# Search for a target band gap among crystals of space group I-4m2

Calculations with PBEsol in Quantum ESPRESSO 7.5 are used to find which of 11 crystals of space group I-4m2 has a band gap of 2.58 eV to within 0.06 eV, treating one candidate at a time.

For each candidate, the formation energy has already been calculated. The values are as follows.

| candidate | formation energy (eV/atom) |
|---|---|
| Mg2Cd3O5 | -1.64 |
| Cu2AgI3 | -0.30 |
| SnBiSbTe4 | -0.09 |
| TaAl2Ir | -0.43 |
| ZnHg2Te3 | -0.20 |
| FeCoPt2 | -0.13 |
| Hg5TeSe4 | -0.17 |
| AlGa4P5 | -0.44 |
| LaTi2TaO8 | -3.04 |
| Al4GaAs3P2 | -0.45 |
| TiSi2C3 | -0.11 |

In earlier results for crystals of space group I-4m2, the formation energies and band gaps mostly move in opposite directions: a higher formation energy goes with a smaller band gap. The search draws on this.

The first candidate is Al4GaAs3P2, with a calculated band gap of 1.35 eV. Since the value falls short of the target, the next candidate should have a lower formation energy. The calculation for Mg2Cd3O5, whose formation energy is -1.64 eV/atom, gives 0.38 eV. Against the expected tendency, Mg2Cd3O5 takes the result further from the target. The formation energy evidently does not determine the outcome alone, and the search goes on. To bring the result up, a candidate with a lower formation energy is needed. The next calculation is for LaTi2TaO8, with a formation energy of -3.04 eV/atom, and gives 2.57 eV. This satisfies the tolerance, so the crystal is the one sought. The search required three runs in total.